# Finding a crystal with a target band gap among crystals that contain magnesium

In this example we have 16 crystals that contain magnesium and want to find one whose band gap is 0.639 eV, within 0.100 eV. The band gap is calculated for one candidate at a time, using PBE in VASP. Before we start, it helps to look at what earlier calculations tell us. The following table gives the mean nearest-neighbour distance for each candidate.

| candidate | structure | mean nearest-neighbour distance (Å) |
|---|---|---|
| MgCdCu4O6 | Cm | 1.98 |
| Mg3Br4F2 | I4/mmm | 2.28 |
| MgCdPb2O4 | Pm | 2.10 |
| MgAl3InCdS8 | R3m | 2.47 |
| MgMnTe2 | Pmn2_1 | 2.76 |
| MgCoO2 | R3m | 1.97 |
| MgSO4 | I-4 | 1.56 |
| Mg2Cd4TeS5 | P3m1 | 2.54 |
| MgCd5Te6 | C2/m | 2.92 |
| MgZnSiO4 | Imma | 1.80 |
| Mg4Cd2P2ICl5 | I4/mmm | 2.61 |
| Mg2SiSnP4 | I-4 | 2.37 |
| MgZn2SbP | P4mm | 2.68 |
| Mg2TaAlO6 | P4/mmm | 2.00 |
| Mg7MnAs4 | P-42m | 2.65 |
| Ba3Mg2Hf3Sb10 | Amm2 | 3.00 |

We can let earlier results guide the search. Among crystals that contain magnesium, those with a larger mean nearest-neighbour distance have mostly shown a smaller band gap.

1. To get started, we calculate MgAl3InCdS8 and obtain 1.869 eV.
2. This is too high, so we next try a crystal with a larger mean nearest-neighbour distance: MgMnTe2, whose mean nearest-neighbour distance is 2.76 Å. It gives 0.586 eV.

Since this result falls within the tolerance, we have found the crystal that matches 0.639 eV, after two runs.